For ZrHf4N5 (I4/mmm), the biaxial strain in the (001) plane required to bring the strain normal to the plane to −0.40 %, within 0.08 %, was established by a series of PBEsol calculations with CP2K 2026.2. No runs are possible at settings other than -2, -1, +1 and +2 %.

The first calculation, performed at −1 %, yielded 0.39 %.

The value obtained so far was too high. Since a crystal that is stretched in a plane usually gets thinner across it, the search moved to +1 %, which gave −0.40 %.

The deviation from the target of −0.40 % is smaller than the tolerance, and the search was stopped at this point.